Our aim is a lattice parameter c of 7.02 Å for LuAuGe (P6_3mc), within 0.02 Å, by choosing the pressure. We find the right setting through r2SCAN calculations done with the unnamed plane-wave code. We are restricted here to a fixed set of settings, namely 0, 4, 8 and 12 GPa.

At 8 GPa, the first calculation yields 6.92 Å. The result is too low. Physics helps with the next choice here: pressure usually shortens the lattice parameters. Following this, we move to 4 GPa, which gives 7.02 Å. Since this falls within the tolerance, the search ends after two runs.